# Finding the biaxial strain in the (001) plane that gives ZrHfVN3 (Imm2) the right maximum atomic spin moment

The question is which biaxial strain in the (001) plane gives ZrHfVN3 (Imm2) a maximum atomic spin moment of 1.181 μB, within a tolerance of 0.030 μB. Each step is a calculation with PBEsol, carried out in VASP. Because runs can only be performed at -2, -1, 0, +1 and +2 %, the question comes down to choosing among these settings.

To begin with, a run at 0 % gives 1.110 μB. That is too low, but a single run does not reveal which way to go, so a second run follows at -1 %. It gives 0.991 μB.

Fitting a straight line to the last two points puts the target near +0.6 %. At +1 %, the nearest setting available, the result is 1.199 μB. This is within the tolerance of the target value, so no further runs are needed.